Exercise: at which biaxial strain in the (0001) plane does the band gap of GaBO3 (R-3c) reach 3.2 eV, within 0.1 eV? We answer this with PBE calculations in CP2K 2026.2. Consider only -3, -1.5, 0, +1.5 and +3 %, since runs at any other setting are not possible here.

A first calculation at 0 % gives 3.7 eV.

Since the value is too high and one run does not fix the direction, a second point is taken at -1.5 %. It gives 3.9 eV.

Drawing a straight line through the last two results puts the target near +3.8 %. The closest setting available is +3 %. It gives 3.1 eV.

This meets the target of 3.2 eV within the tolerance. The search ends after three runs.

For reference, every run is collected in the following table, in order of execution.

```
strain (%)  band gap (eV)
0                     3.7
-1.5                  3.9
3                     3.1
```